A target formation energy among crystals of space group Pmm2

Which of 11 crystals of space group Pmm2 has a formation energy of -2.591 eV/atom, within 0.100 eV/atom? Calculations with PBE in SIESTA, one candidate at a time, can find out. The table below lists the mean atomic mass of each candidate, known beforehand.

| candidate | mean atomic mass (u) |
|---|---|
| SiPb2C | 113.62 |
| AlNi2Sb | 66.53 |
| Ge2SeS | 64.07 |
| La2Al3Pb | 94.33 |
| NbSnPb2O6 | 72.20 |
| Sr2ZrHfO6 | 54.09 |
| Nb2O5 | 37.97 |
| TiAlSb2O6 | 41.44 |
| SrCaHf2O6 | 58.07 |
| Ni4PtSi2Ge | 69.83 |
| FeNi2Rh | 69.04 |

Earlier results for crystals of space group Pmm2 show that those with a higher mean atomic mass mostly have a higher formation energy as well, which helps guide the choice.

To begin, FeNi2Rh is calculated. Its formation energy is -0.071 eV/atom. Too high, then. Next is Nb2O5, whose mean atomic mass of 37.97 u is lower, and it yields -2.620 eV/atom. This crystal fits, and the search ends here.